**Biaxial strain in the (001) plane needed for a chosen density in RuGe (P2_13)**

This entry tracks a search for the biaxial strain in the (001) plane that brings the density of RuGe (P2_13) to 9.96 g/cm³, within 0.02 g/cm³, using PET-OMat-S calculations in UPET. Calculations are available only at the following settings: -3, -1.5, 0, +1.5 and +3 %.

The first run, at 0 %, gives 9.86 g/cm³. The value so far is too low. Since stretching a crystal usually lowers its density, the next setting to try is −1.5 %, which gives 9.97 g/cm³. With 9.97 g/cm³ at −1.5 %, the target of 9.96 g/cm³ is met. In total the search used two runs.